Which thickness of a film with (110) faces puts the minimum direct gap of CdO (zinc blende) at 0.76 eV, within 0.02 eV? Calculations with PBEsol in GPAW settle it. Runs are only available at 5.4, 7.2, 9 and 10.8 Å.

I started at 9 Å and got 0.49 eV. Too low, but one run can't show which way to move. A second run at 7.2 Å: 0.60 eV.

Right direction, but not far enough, so next is 5.4 Å: 0.77 eV. That is within the tolerance, so the search stops here.